# Search for the biaxial strain in the (0001) plane at which GaP (wurtzite) reaches a given minimum direct gap

At which biaxial strain in the (0001) plane does the minimum direct gap of GaP (wurtzite) reach 1.46 eV, within 0.03 eV? Calculations with PBE+D3 in GPAW answer this. The available settings are -1.5, -0.75, 0, +0.75 and +1.5 %. Runs at other settings are not possible.

At 0 %, the first calculation gives 1.33 eV.

To find the direction from a result that is too low, a second run is made at +1.5 %, giving 1.08 eV.

From a straight line through the last two results, the target lies near −0.78 %. At −0.75 %, the closest available setting, the result is 1.46 eV.

This is within the tolerance, so the search ends.